The density of W3MoS8 (P-6m2) is to reach 8.0 g/cm³ within 0.1 g/cm³. The pressure needed is found by calculations with GFN1-xTB in tblite 0.8.0. The available settings are limited to 0, 2, 4 and 8 GPa.

The first run, at 0 GPa, gives 7.3 g/cm³. As pressure raises the density, a value that is too low points to 2 GPa. That run gives 7.5 g/cm³. A straight line through the last two results points to about 7.0 GPa. The nearest setting, 8 GPa, gives 8.0 g/cm³. That matches 8.0 g/cm³ within tolerance, and the search stops here, after three runs.

The runs described above, in order:

```
pressure (GPa),density (g/cm³)
0,7.3
2,7.5
8,8.0
```